# Locating the pressure at which ZrHf (WC type) reaches the wanted density

We look for the pressure that gives ZrHf (WC type) a density of 10.48 g/cm³, to within 0.03 g/cm³, using PBEsol in Quantum ESPRESSO. We can run the calculations only at 0, 1.5, 3, 4.5 and 6 GPa.

First run at 1.5 GPa: 10.29 g/cm³. So far the value is too low, and pressure raises the density. This points to 3 GPa as the next setting. It gives 10.42 g/cm³. The trend is right but the step too small. We push on to 6 GPa and obtain 10.69 g/cm³. The runs at 3 GPa and 6 GPa enclose the target. At 4.5 GPa, between the two, we obtain 10.56 g/cm³. Neither 3 GPa nor 4.5 GPa gives a result within the tolerance of the target value, although 10.48 g/cm³ lies between them and the two settings are neighbours. 3 GPa is closer, at 10.42 g/cm³. Drawing a straight line between the two results, the target falls at about 3.6 GPa.